AlRu2Mo (Heusler): vary pressure until the mean nearest-neighbour distance is 2.6025 Å (tolerance 0.0010 Å). Calculated with r2SCAN+rVV10 using VASP 6.6.1. Runs are available only at 0, 3, 6 and 9 GPa.

First run at 0 GPa gives 2.6296 Å. Because pressure usually brings the atoms closer together, a value that is too high calls for a step toward 3 GPa. Run at 3 GPa: 2.6201 Å.

From a linear fit to the last two runs, target near 8.6 GPa. Closest setting 9 GPa gives 2.6025 Å. At 9 GPa: 2.6025 Å. Meets 2.6025 Å. Search closed after three runs.